For KZnF3 (cubic perovskite), we look for the pressure that brings the width of the top valence band to 1.61 eV, allowing a tolerance of 0.02 eV. Each run is a calculation with PBE in the unnamed plane-wave code. We should keep in mind that runs can only be made at the following settings: -2, -1, 0, 0.3, 0.7, 1.5, 3, 5, 7.5 and 10 GPa.

Starting at 0.7 GPa, we find 1.56 eV.

We are too low, but one run does not show which direction raises the value. A second run at 10 GPa gives 2.15 eV.

A linear estimate from the last two runs puts the target at roughly 1.49 GPa. The nearest setting is 1.5 GPa, which gives 1.62 eV.

With this the target of 1.61 eV is reached within the tolerance, and the search ends after three runs.